Finding the biaxial strain in the (010) plane that gives AlInO3 (Imma) a set band gap

The task: find the biaxial strain in the (010) plane that gives AlInO3 (Imma) a band gap of 3.82 eV, within 0.02 eV. We calculate with GLLB-SC in GPAW. We take the structures as relaxed with PBE. We can run the calculation only at -2, -1, 0, +1 and +2 %.

We begin with 0 %. This gives 3.63 eV.

Too low. To find the direction we need a second point. At +2 % the result is 3.38 eV.

The step makes things worse. We reverse and try -1 %. This gives 3.73 eV.

The last two runs give a linear estimate of about -1.8 %. We choose -2 %, the closest setting, and find 3.81 eV.

That is close enough to 3.82 eV, and we stop here after four runs.